Using PET-MAD-S 1.6 in UPET, candidates among 10 crystals that contain germanium are calculated one by one until one has a maximum zone-centre phonon frequency without LO shift within 20 cm⁻¹ of 372 cm⁻¹. The mean atomic mass of each candidate is already known:

```
candidate          mean atomic mass (u)
Si4Ge2SnC3 (R3m)                   41.2
PdPtSiGe (P2_1/m)                 100.6
BaGe2P2 (I4/mmm)                   68.9
Ge2Pb9C (P3m1)                    168.5
Ge3Pb (P6_3mc)                    106.3
Si9Ge5 (R3m)                       44.0
Hf2GeN4 (P2_1/m)                   69.4
TiWSi2Ge2 (F222)                   72.2
Si3Ge2SnC2 (Pm)                    46.5
SiGe (Amm2)                        50.4
```

Guide for the choice: in earlier results for crystals that contain germanium, the maximum zone-centre phonon frequency without LO shift is mostly lower where the mean atomic mass is higher.

The first candidate is Hf2GeN4, with a maximum zone-centre phonon frequency without LO shift of 903 cm⁻¹. That is too high, so a crystal with a higher mean atomic mass comes next: Ge3Pb, with a mean atomic mass of 106.3 u. It gives 254 cm⁻¹. By a linear estimate from the last two results, the target lies at a mean atomic mass near 99.6 u. Closest among the rest is PdPtSiGe, at 100.6 u, which gives 350 cm⁻¹. Since the value is too low, the search moves to a lower mean atomic mass. The choice is TiWSi2Ge2 (72.2 u), which gives 372 cm⁻¹. Here the crystal meets the target of 372 cm⁻¹, and no further candidates need checking.